The question was which of 9 crystals that contain gallium had a minimum direct gap of 4.20 eV, within 0.10 eV. We calculated the minimum direct gap one candidate at a time, with r2SCANh in VASP. The geometries came from an earlier relaxation with PBEsol. The table below lists the known mean atomic mass of each candidate.

| candidate | mean atomic mass (u) |
|---|---|
| ScAl2GaN4 (P-42m) | 28.08 |
| GaInP2 (P3m1) | 61.62 |
| GaAgHg2Te4 (I-4) | 136.15 |
| GaInN2 (P3m1) | 53.14 |
| GaInAs2 (P3m1) | 83.60 |
| GaInSb2 (P3m1) | 107.02 |
| GaB2As3 (Imm2) | 52.68 |
| GaB2P3 (Imm2) | 30.71 |
| Al2GaN3 (P3m1) | 27.62 |

The choice followed earlier results for crystals that contain gallium. In these, the minimum direct gap was mostly smaller where the mean atomic mass was higher. The first candidate was GaInSb2. Its minimum direct gap came out as 0.18 eV. This was too low. We picked Al2GaN3, with a lower mean atomic mass of 27.62 u. The result was 4.26 eV. The crystal matched the target. We stopped here.